Finding the biaxial strain in the (100) plane that gives Na2TiNiO4 (P2/m) the volume per atom we want

The question was at which biaxial strain in the (100) plane the volume per atom of Na2TiNiO4 (P2/m) reaches 10.942 Å³, within 0.020 Å³. I answered it with CHGNet 0.3.0 calculations in the chgnet package. For the setting itself, the options are limited to -0.75, 0, +0.75 and +1.5 %.

First I tried -0.75 % and got 10.703 Å³. With the current value too low, and given that stretching a crystal usually gives it more volume, the sensible next step was +0.75 %. It produced 10.893 Å³. Since the last step moved toward the target without reaching it, I continued to +1.5 % and got 10.992 Å³. Neither of the adjacent settings +0.75 % and +1.5 % gets within the tolerance, although 10.942 Å³ lies between what they give. The best of them is +0.75 %, with 10.893 Å³. By linear interpolation the target would be reached at about +1.12 %, which is not one of the available settings.